The aim is to find the thickness of a film with (10-10) faces at which the electron affinity of MgTe (wurtzite) reaches 3.40 eV, within 0.01 eV. This is determined by calculations with PBEsol in GPAW. No settings other than 4, 7.9, 11.9 and 15.8 Å are accessible in the calculations.

An initial calculation at 15.8 Å resulted in 3.47 eV.

The first run was made at the extreme end of the available settings, and its result was too high. Only settings on one side therefore remain, and 11.9 Å was taken next. It gave 3.43 eV.

The step was too small. A run further along, at 7.9 Å, resulted in 3.41 eV.

The target of 3.40 eV is thereby met within the tolerance, and the search was stopped.